Screening crystals that contain phosphorus for a target maximum zone-centre phonon frequency without LO shift

Calculations with the unnamed plane-wave code at the PBEsol level were carried out candidate by candidate to find which of 14 crystals that contain phosphorus has a maximum zone-centre phonon frequency without LO shift of 246.2 cm⁻¹ within 20.0 cm⁻¹.

The mean nearest-neighbour distance of each candidate is known from earlier calculations and is listed in the following table.

| candidate | structure | mean nearest-neighbour distance (Å) |
|---|---|---|
| BaCd2P2 | P-3m1 | 2.7512 |
| In5Sb2P3 | I-4m2 | 2.6214 |
| Ga2In5P7 | R3m | 2.4665 |
| In5AsP3N | Imm2 | 2.4561 |
| AlGaIn2AsP3 | Cm | 2.4173 |
| B7Sb2As2P3 | R3m | 2.0290 |
| Al6SbAs4P | P3m1 | 2.4563 |
| Al2GaInP4 | Pmm2 | 2.3820 |
| In6Sb3AsP2 | Pmm2 | 2.6749 |
| Ti2V2Si4As3P | I4mm | 2.5146 |
| Ta2AsP | P-6m2 | 2.5384 |
| Al2B4AsP5 | Pmm2 | 2.0644 |
| AlGaInP3 | Cm | 2.3857 |
| AlBP2 | R3m | 2.0760 |

In earlier results for crystals that contain phosphorus, crystals with a larger mean nearest-neighbour distance mostly had a lower maximum zone-centre phonon frequency without LO shift, which guides the selection here. The search starts with In5Sb2P3, which yields a maximum zone-centre phonon frequency without LO shift of 298.8 cm⁻¹. With the result above the target, we turned to In6Sb3AsP2, whose mean nearest-neighbour distance of 2.6749 Å is larger, and found 288.4 cm⁻¹. Being too high, this led us to a candidate with a larger mean nearest-neighbour distance, namely BaCd2P2 (2.7512 Å), for which the calculation gives 256.7 cm⁻¹. After three runs, BaCd2P2 yields 256.7 cm⁻¹, which satisfies the target.